For Ta2MoC3 (C2/m), the question was at which strain along [001] under uniaxial stress its volume per atom would equal 10.96 Å³, to within 0.01 Å³. Runs with r2SCAN in VASP 6.6.1 were made to answer it. The calculations were restricted to the settings -1.5, -0.75, 0, +0.75 and +1.5 %, and no other values were accessible.

The search began at 0 %, which gave 10.92 Å³.

Because stretching a crystal usually gives it more volume, and the value obtained so far was too low, the appropriate next setting was +1.5 %. It gave 11.00 Å³.

Drawing a straight line through the last two results placed the target near +0.75 %. The closest setting available was +0.75 %, and it gave 10.96 Å³.

The search was therefore finished, having reached 10.96 Å³ within the tolerance.